To find the share of P replaced by As at which GaInP2 (Pmc2_1) attains a mean nearest-neighbour distance of 2.48 Å, within 0.01 Å, we performed a series of PBE+D3 calculations with CP2K. Since runs are possible only at 0, 25, 50, 75 and 100 %, the answer is restricted to these values.

Starting at 25 %, we obtain 2.44 Å.

Being too low, this result called for a second run to establish the direction of change. At 50 %, we obtain 2.45 Å.

Because the value moved towards the target but fell short, we went on to 100 %, where the calculation yields 2.53 Å.

The straight line defined by the last two results crosses the target at approximately 69 %, so the next run was made at 75 %, the nearest available setting. It yields 2.48 Å.

This is close enough to the target of 2.48 Å to fall within the tolerance, which ended the search.